At what biaxial strain in the (010) plane does Si2N2O (Cmc2_1) reach a minimum direct gap of 4.818 eV, within 0.030 eV? I worked it out with PBE calculations in Quantum ESPRESSO. I took the crystal structures from an earlier relaxation with PBEsol and did not relax them again. For this I'm restricted to runs at -1.2, 0, +1.2 and +2.4 %.

I started at +2.4 % and got 4.612 eV.

A run at one limit of the range gave a value that is too low. The search can only move inward from there. Next comes +1.2 %, with a result of 4.838 eV.

That meets the target within the tolerance, after two runs.

I'd expect exactly 4.818 eV at around +1.31 %, interpolating between the runs.